### Selecting films with (10-10) faces by their surface energy

The aim was to find which of 11 films with (10-10) faces has a surface energy of 1.73 J/m², within 0.10 J/m². Candidates were calculated one after another using PET-OMAD-S in UPET. For each candidate, the mean nearest-neighbour distance has been calculated previously. The values are collected below.

| candidate | crystal structure | film | mean nearest-neighbour distance (Å) |
|---|---|---|---|
| InP(10-10) | wurtzite | 3.6 Å | 2.4831 |
| ZnTe(10-10) | wurtzite | 11.3 Å | 2.5848 |
| AlN(10-10) | wurtzite | 10.8 Å | 1.8418 |
| CoS(10-10) | NiAs type | 8.6 Å | 2.2120 |
| Nb2C(10-10) | CdI2 type | 21.7 Å | 2.1639 |
| ZnSe(10-10) | wurtzite | 13.8 Å | 2.4013 |
| MoP(10-10) | NiAs type | 14.0 Å | 2.4045 |
| BP(10-10) | wurtzite | 13.8 Å | 1.9180 |
| TiMoN2(10-10) | P-3m1 | 4.9 Å | 2.0321 |
| Mg2Zn3SnSe3S3(10-10) | P31m | 12.1 Å | 2.4023 |
| ZrTiN2(10-10) | R-3m | 4.5 Å | 1.9892 |

For films with (10-10) faces, earlier results indicate that the surface energy is mostly lower where the mean nearest-neighbour distance is larger. The choice of candidates follows this trend. MoP(10-10) was calculated first and gave a surface energy of 1.50 J/m². With the result below the target, we turned to ZnSe(10-10), whose mean nearest-neighbour distance of 2.4013 Å is smaller. It yielded 0.35 J/m². ZnSe(10-10) did not follow the rule of thumb, since its result lay further from the target. The mean nearest-neighbour distance is thus only a partial guide. With the result below the target, we turned to TiMoN2(10-10), whose mean nearest-neighbour distance of 2.0321 Å is smaller. It yielded 1.79 J/m². It is therefore the crystal that was looked for. The search required three runs.